# Finding the biaxial strain in the (0001) plane that gives WC (WC type) a chosen mean nearest-neighbour distance

The aim here is a mean nearest-neighbour distance of 2.208 Å for WC (WC type), to within 0.002 Å, by adjusting the biaxial strain in the (0001) plane. Each trial is a calculation with PBE in VASP. Only the following settings can be computed: -1.5, 0, +1.5 and +3 %.

The search opens at +3 %, with a result of 2.239 Å.

It is known that stretching a crystal usually moves its atoms apart. Because the result obtained so far is too high, the next run uses 0 %, and it yields 2.209 Å. This is close enough to the target of 2.208 Å, so the search stops after two runs.